For Pd (fcc), I want the pressure that puts the phonon-limited resistivity at 300 K at 9.69 μΩ cm, within 0.08 μΩ cm. The runs use r2SCAN in the unnamed plane-wave code. I can give results for 0, 2, 4, 6 and 8 GPa only, since these are the settings at which runs are possible.

Starting at 8 GPa, I get 8.17 μΩ cm. The first run uses the setting at one end of the range and gives a value that is too low. Only settings on one side remain, so 6 GPa comes next. It gives 8.49 μΩ cm.

Drawing a straight line through the last two results, I expect the target at about −1.5 GPa. At 0 GPa, the nearest setting, I get 9.67 μΩ cm. This meets the target: at 0 GPa the value is 9.67 μΩ cm, after three runs.

The following table gives every run from the steps above, listed in the order I ran them.

\begin{tabular}{lr}
\hline
pressure (GPa) & resistivity from phonons at 300 K (μΩ cm) \\
\hline
8 & 8.17 \\
6 & 8.49 \\
0 & 9.67 \\
\hline
\end{tabular}